Target: a maximum zone-centre phonon frequency without LO shift of 236.0 cm⁻¹, within 20.0 cm⁻¹, among 11 crystals of two elements. Candidates are computed in turn with HISS in the unnamed plane-wave code. The table gives the known mean atomic mass for every candidate.

| candidate | structure | mean atomic mass (u) |
|---|---|---|
| Cu2Ir | CdI2 type | 106.4 |
| MoP | P6_3/mmc | 63.5 |
| ZnS | P6_3mc | 48.7 |
| Cu3N | ReO3 type | 51.2 |
| NbTe | NiAs type | 110.3 |
| CoN | zinc blende | 36.5 |
| TaPd | CsCl type | 143.7 |
| Cu2Rh | CdI2 type | 76.7 |
| Au3N | ReO3 type | 151.2 |
| MgO2 | Pa-3 | 18.8 |
| FeCo | CsCl type | 57.4 |

The choice is guided by earlier results for crystals of two elements: a higher mean atomic mass has mostly come with a lower maximum zone-centre phonon frequency without LO shift. First candidate: ZnS, with a maximum zone-centre phonon frequency without LO shift of 355.5 cm⁻¹. The result is too high. Next comes MoP, whose mean atomic mass is higher (63.5 u). It gives 478.6 cm⁻¹. Against the rule of thumb, MoP lands further from the target. The mean atomic mass alone does not decide the result, and the search continues. To come down, the next choice is Cu2Ir, whose mean atomic mass of 106.4 u is higher. It gives 239.8 cm⁻¹. That matches the target of 236.0 cm⁻¹, so this is the crystal sought, found after three runs.